For WMo (Cmmm), the biaxial strain in the (001) plane is sought at which the density equals 15.48 g/cm³ within a tolerance of 0.04 g/cm³. The density is calculated with PBEsol using VASP. Calculations are available only at -4.5, -3, -1.5 and 0 %.

Initially, a run is made at 0 %. It returns 14.94 g/cm³. Stretching a crystal usually lowers its density, as is known. As the value so far is too low, the search continues with -3 %, which produces 15.48 g/cm³. The value is thus close enough to the target of 15.48 g/cm³, and the search concludes.